**A search among point defects in crystals that contain bismuth for a chosen change in volume per atom**

We search 10 point defects in crystals that contain bismuth for a crystal whose change in volume per atom is -0.807 % to within 0.200 %. Each candidate is calculated separately with CHGNet 0.3.0, using the chgnet package.

The table below gives the distance to the site's neighbours for each candidate, taken from earlier calculations.

```
candidate	crystal structure	defect	mean distance to neighbours (Å)
In3BiO6	R3	Ge-doped, cell of 30 atoms	1.9914
NbSi2BiO8	I-4m2	B-doped, cell of 36 atoms	1.7178
BiFeO3	R3c	Co-doped, cell of 30 atoms	2.1264
Na3BiSe4	I-43m	Ge-doped, cell of 32 atoms	2.3852
AlFeBi2O6	R3	Ti-doped, cell of 40 atoms	2.0536
KBiS2	R-3m	Sb-doped, cell of 28 atoms	3.3567
CuBiSeO	P4/nmm	Br-doped, cell of 32 atoms	3.2266
ScFeBi2O6	R3	Mn-doped, cell of 40 atoms	2.0903
BaMg2Bi2	P-3m1	25% In, +1.5% biaxial strain in the (0001) plane	3.0589
LaFe2BiO6	R3	Ni-doped, cell of 30 atoms	2.0709
```

The choice is guided by earlier results for point defects in crystals that contain bismuth, in which a larger distance to the site's neighbours mostly goes with a larger change in volume per atom.

Starting with Ge-doped Na3BiSe4, we obtain 0.358 %. The result lies above the target, so we pick Ge-doped In3BiO6, whose distance to the site's neighbours of 1.9914 Å is smaller. Its result is -2.085 %. From a straight line through the two most recent results, the target corresponds to a distance to the site's neighbours of about 2.1974 Å. The closest remaining crystal is Co-doped BiFeO3 (2.1264 Å), with a result of 0.231 %. A linear estimate from the last two results places the target near a distance to the site's neighbours of 2.0659 Å. The nearest remaining candidate is Ni-doped LaFe2BiO6 (2.0709 Å), which yields -0.844 %. The result is within the tolerance, so this is the crystal we were looking for.